Target: a mean nearest-neighbour distance of 2.8024 Å for CdPbS2 (Cm), within 0.0009 Å. Variable: strain along [001] under uniaxial stress. Method: PBE in Quantum ESPRESSO 7.5. Only the settings -2.25, -1.5, -0.75 and 0 % are accessible to the calculations.

A first calculation at 0 % gives 2.8072 Å.

So far the result is too high. It is known that stretching a crystal usually moves its atoms apart. The next setting is therefore -0.75 %, and it yields 2.8020 Å. This is within the tolerance of the target, and the search stops after two runs.